Task: find which of 13 films that contain tellurium has an electron affinity of 4.26 eV, within 0.05 eV. The electron affinity is calculated for one candidate at a time, with HSEsol in VASP 6.6.1. All geometries come from a prior relaxation with PBE. The candidates and their band gap, as found in earlier calculations, are as follows.

| candidate | crystal structure | film | band gap (eV) |
|---|---|---|---|
| SnTe(001) | rock salt | 16.0 Å | 0.57 |
| Si5Te2O8(001) | – | 9 Å, Te at the surface | 2.43 |
| ZnHg2Te3(010) | Imm2 | 13.8 Å | 1.13 |
| In2TeS(100) | Pmn2_1 | 6.4 Å | 0.89 |
| Cd2TeSe(11-20) | P3m1 | 6.8 Å | 2.41 |
| Cd2HgTe2Se(100) | I-4m2 | 9.2 Å | 1.53 |
| ZnTe(110) | zinc blende | 8.7 Å | 2.54 |
| GeSnSb2Te5(010) | Cm | 6.2 Å | 0.93 |
| Ge3TeSeS(010) | Cm | 10.0 Å | 1.10 |
| Sb2Te2Se(010) | Cm | 8.4 Å | 1.39 |
| Mg4Te3Se(010) | Cm | 11.3 Å | 3.19 |
| CaHfTeO2(100) | I4mm | 7.6 Å | 1.80 |
| InTe(100) | I4/mcm | 8.6 Å | 1.02 |

The choice follows a trend seen in earlier results. For films that contain tellurium, those with a larger band gap mostly have a smaller electron affinity. First candidate: ZnHg2Te3(010). Its electron affinity is 4.41 eV. Above target. Next candidate: Cd2HgTe2Se(100), whose band gap is larger at 1.53 eV. Result: 4.26 eV. This is the crystal that was looked for. The search ends after two runs.